For Li2PtF6 (P4_2/mnm), the biaxial strain in the (001) plane is adjusted until the calculated mean nearest-neighbour distance lies within 0.001 Å of 1.969 Å. All runs use PBEsol in VASP 6.6.1. The set of permitted settings is restricted to 0, +1, +2 and +3 %.

Run 1: at 0 %, result 1.962 Å.

The current result is too low, and stretching a crystal usually moves its atoms apart. The search therefore moves to +1 %. Result: 1.966 Å.

Assuming a straight line through the last two results, the target lies near +1.8 %. The run is made at the closest available setting, +2 %, and gives 1.969 Å.

The tolerance is met, and no further runs are needed. The search took three runs.